Finding the biaxial strain in the (100) plane that gives TiTaCo6 (P4/mmm) a chosen density

This section searches for the biaxial strain in the (100) plane that gives TiTaCo6 (P4/mmm) a density of 9.898 g/cm³, within 0.020 g/cm³, using PBE in GPAW 26.7.0. In this workflow the setting can take the values 0, +1.5, +3 and +4.5 % and nothing in between.

The first run, at +1.5 %, gives 9.994 g/cm³.

The next run uses +4.5 %. It was chosen because the value so far is too high and because stretching a crystal usually lowers its density. The result is 9.798 g/cm³.

From a straight line through the last two points, the target should lie near +3.0 %. The nearest setting we can use is +3 %, and it gives 9.889 g/cm³.

With that, the target is reached within the tolerance and the workflow stops.

All runs described so far are summarized below, listed in the order they were performed.

| strain (%) | density (g/cm³) |
|---|---|
| 1.5 | 9.994 |
| 4.5 | 9.798 |
| 3 | 9.889 |